Exercise: which of 9 crystals of space group P3m1 that contain carbon has a density of 9.8 g/cm³, within 0.2 g/cm³? The density is calculated one candidate at a time with PET-OMat-S in UPET 0.3.1. The mean atomic mass is already known for each candidate:

```
candidate   mean atomic mass (u)
Si2SnC3                     35.2
Ge11C                       67.6
HfNb5Ge3C3                  74.7
HfV2SiC2                    55.4
WGeC2                       70.1
TaGeC2                      69.4
Ge3C                        57.5
Si4GeSnC4                   35.2
CrW3CN3                     82.2
```

The choice is guided by a trend seen in earlier results for crystals of space group P3m1 that contain carbon: a higher mean atomic mass mostly comes with a higher density.

A first calculation, for Si4GeSnC4, yields a density of 4.4 g/cm³.

This is too low, so a crystal with a higher mean atomic mass is tried next: Ge11C, whose mean atomic mass is 67.6 u. It gives 5.1 g/cm³.

The result falls short of the target. We therefore choose CrW3CN3, whose mean atomic mass is higher (82.2 u), and obtain 13.8 g/cm³.

A linear estimate based on the last two runs points to a mean atomic mass of about 75.5 u. HfNb5Ge3C3, at 74.7 u, is the nearest remaining choice and gives 7.1 g/cm³.

Result: no crystal found. The target was 9.8 g/cm³, and by the guiding rule the mean atomic mass of a suitable crystal should lie between 74.7 u and 82.2 u. None of the candidates not yet tried has mean atomic mass in this interval. The nearest value obtained was 7.1 g/cm³, for HfNb5Ge3C3.